Target: a mean nearest-neighbour distance of 2.443 Å (within 0.001 Å) for WSeS (P6_3mc). The biaxial strain in the (0001) plane is varied and each setting is calculated with r2SCAN+D3(BJ) in VASP 6.6.1. Calculations are available only at -1, 0, +1 and +2 %.

A first calculation at 0 % yields 2.449 Å. So far the value is too high. It is known that stretching a crystal usually moves its atoms apart. Accordingly −1 % is tried next and yields 2.443 Å. The result lies within the tolerance, and the search stops here.